# Searching crystals of four elements for a wanted formation energy

Take 17 crystals of four elements. We look for a formation energy of -2.212 eV/atom, with a tolerance of 0.100 eV/atom. We calculate one crystal after another with PBEsol in the unnamed code. From earlier calculations, we already know the mean nearest-neighbour distance of each candidate. Here they are.

| candidate | structure | mean nearest-neighbour distance (Å) |
|---|---|---|
| ZrHfSi2O8 | I-4m2 | 1.7121 |
| InAu2Sn2Pb | R3m | 2.8595 |
| Sc2AlIn2N5 | C2/m | 2.1722 |
| MgZr2As3Cl | P4/mmm | 2.6315 |
| Ag4Sb4Se7S | R3m | 2.7799 |
| Zr2Hf2GeO10 | R-3m | 2.1281 |
| InTlPN | R3m | 2.3237 |
| Ta2Nb3MoC6 | P3m1 | 2.2061 |
| SrCaIr3O8 | R3m | 2.0569 |
| Ti6AlInC2 | P4/mmm | 2.2504 |
| Ba2CaSn3O9 | Cmmm | 2.1988 |
| ZrHf2MoN4 | P3m1 | 2.2393 |
| RbLuAsI | R3m | 3.0168 |
| Y2Mn2AlSb | Amm2 | 2.7354 |
| Cu2HgSnSe4 | I-42m | 2.4493 |
| NbVMn2O7 | Cm | 1.8322 |
| Ba3ZrTi2O9 | Amm2 | 2.1362 |

Among crystals of four elements, earlier results link the two properties. A larger mean nearest-neighbour distance mostly comes with a higher formation energy. That guides the next choice.

We start with SrCaIr3O8. The result is -1.510 eV/atom.

The result is too high, so the next mean nearest-neighbour distance should be smaller. NbVMn2O7 has 1.8322 Å. It gives -2.136 eV/atom.

That is close enough to the target. This crystal is the one, and it took two runs to find.